At which strain along [1-100] under uniaxial stress does the band gap of ZnIn2S4 (P6_3mc) reach 0.950 eV, within 0.008 eV? Calculations with HSE06+D3(BJ)-ATM in the unnamed code answer this. These calculations use structures that had already been relaxed with PBE+D3(BJ). The available settings are -3, -2, -1 and 0 %, and no other values can be run.

We start at −2 %. The result is 0.965 eV. The value is above the target. With only one run, the direction is not yet known, so we try −1 % as well and obtain 1.014 eV. That step was in the wrong direction. On the other side, at −3 %, the result is 0.923 eV. The closest result is the one for −2 %, at 0.965 eV, but it is still outside the tolerance. The target of 0.950 eV lies between the results for the neighbouring settings −3 % and −2 %, and a straight line between those two results reaches it at about −2.4 %.